At which biaxial strain in the (001) plane does the density of NiSb2 (Pnnm) come to 7.944 g/cm³, within 0.020 g/cm³? Calculations with MACE-MPA-0, run in MACE 0.3.16, are used to settle this. Runs are possible only at the following settings: -2.4, -1.2, 0, +1.2 and +2.4 %.

The first run, at 0 %, gives 7.741 g/cm³. The value obtained so far is too low. Because stretching a crystal usually lowers its density, the search moves to -2.4 %, which gives 7.942 g/cm³. With this, the target of 7.944 g/cm³ is met within the tolerance, and no further runs are needed.